The aim is to find, among 8 crystals that contain nickel, one with a volume per atom of 13.9 Å³, within 0.1 Å³. Candidates are calculated one after the other with PBEsol in VASP 6.6.1. The candidates and their known mean atomic masses:

| candidate | structure | mean atomic mass (u) |
|---|---|---|
| Nb8Ni2SiSb | P422 | 84.2 |
| Li2NiCuO4 | Imma | 25.0 |
| Al4NiCu2Ag | Pmmm | 50.2 |
| Fe3Co4Ni | P-6m2 | 57.7 |
| MnZnNiRh | Pmmm | 70.5 |
| MnCrNi2As2 | Pm | 62.4 |
| CrNi | CsCl type | 55.3 |
| AlIn2Ni3 | P-3m1 | 72.1 |

The choice of the next candidate follows a trend from earlier results for crystals that contain nickel: where the mean atomic mass is higher, the volume per atom is mostly larger as well. Run 1: Nb8Ni2SiSb, with a volume per atom of 16.4 Å³. This is too high, so the next candidate has a lower mean atomic mass: MnCrNi2As2, with 62.4 u. It gives 12.8 Å³. A straight line through the last two results puts the target at a mean atomic mass of about 69.1 u. Of the remaining candidates, MnZnNiRh comes nearest (70.5 u) and gives 12.5 Å³. MnZnNiRh moved the value away from the target. The mean atomic mass is therefore not the only factor, and the search continues. Since the value is below the target, the search moves to a higher mean atomic mass. AlIn2Ni3, at 72.1 u, yields 13.9 Å³. The crystal meets the criterion, so no further candidate is needed. Total: four runs.